## Choice of pressure for a target lattice parameter b in FeC5O5 (C2/c)

We look for the pressure at which FeC5O5 (C2/c) has a lattice parameter b of 6.471 Å, within 0.020 Å. The runs use HSE06+D3 in VASP 6.6.1. The set of settings for which results can be obtained is limited to 0, 1, 2 and 3 GPa.

At 0 GPa, the first run yields 6.743 Å. The last result is too high, and pressure usually shortens the lattice parameters. Accordingly, 2 GPa is tried next. It yields 6.463 Å. The tolerance is met, so no further run is needed.